Here I look among 9 crystals with the zinc-blende structure for one with a band gap of 1.888 eV within 0.100 eV, calculating each candidate in turn with PBEsol+D3(BJ) in Quantum ESPRESSO.

Known in advance is the mean atomic mass of each candidate, as follows.

| candidate | mean atomic mass (u) |
|---|---|
| GaP | 50.3 |
| BN | 12.4 |
| InN | 64.4 |
| CuI | 95.2 |
| AlN | 20.5 |
| InP | 72.9 |
| GaN | 41.9 |
| CuBr | 71.7 |
| BP | 20.9 |

Earlier results for crystals with the zinc-blende structure show that those with a higher mean atomic mass mostly have a smaller band gap. I use this to choose the next candidate. I start with CuI, whose band gap comes out as 1.286 eV. Too low. I move to a lower mean atomic mass and choose InP (72.9 u), which gives 0.730 eV. Contrary to the rule of thumb, InP brings me further from the target. I note that the mean atomic mass is not all that counts and carry on. To bring the value up I need a lower mean atomic mass, so I calculate GaP (50.3 u) and find 1.412 eV. Linear estimate: a mean atomic mass of about 34.5 u. Among the remaining crystals GaN is closest, with 41.9 u, and I find 1.822 eV. This is the crystal I was looking for, found after four runs.